Calculations with MACE-MPA-0 in MACE are used to answer one question: at which biaxial strain in the (100) plane does Na3AsS4 (P-42_1c) reach an in-plane stress of 0.991 GPa, within 0.100 GPa? Runs can only be made at -2.4, -1.2, +1.2 and +2.4 %.

The first run, at −1.2 %, gives −0.575 GPa. Here the result is too low. Since more stretching needs more tensile stress, we can tell where to look rather than guess. The next run uses +2.4 %, and it yields 1.014 GPa. The result lies within the tolerance, so no further runs are needed. An interpolation between the runs puts the exact value of 0.991 GPa at about +2.35 %.